**InCuPt2 (P4/mmm): reaching a target density by varying the strain along [100] under uniaxial stress**

Here I looked for the strain along [100] under uniaxial stress that gives InCuPt2 (P4/mmm) a density of 14.94 g/cm³, allowing a deviation of 0.01 g/cm³. All runs used PET-OMat-S in UPET 0.3.1. Keep in mind that we can only run the calculations at -2, -1, 0, +1 and +2 %, so the answer has to be one of those settings.

At 0 %, the starting point, the result is 14.91 g/cm³. The current result is too low, and stretching a crystal usually lowers its density. Putting those two together, the next setting to try was -2 %. It gave 14.98 g/cm³. The last two points, joined by a straight line, hit the target at about -0.9 %. The nearest setting to that is -1 %, which comes out at 14.95 g/cm³. That is within the tolerance, so the search stops here.